## Locating the share of Te replaced by Se that yields a desired lattice parameter b for Zn4Cd2Te3S3 (Cm)

Using the unnamed code with PBE, we search for the share of Te replaced by Se that brings the lattice parameter b of Zn4Cd2Te3S3 (Cm) to 4.17 Å within 0.01 Å. Runs can be carried out only at 0, 33.3, 66.7 and 100 %, with no intermediate settings.

Starting from 0 %, the calculation gives 4.22 Å. The first run used a setting at one end of the available range and gave a value above the target, so only settings on one side remain. The next run, at 66.7 %, gives 4.10 Å.

From a straight line through the last two runs, the target lies near 28 %. Running at the nearest setting, 33.3 %, yields 4.17 Å. No further adjustment is required, as this result meets the tolerance.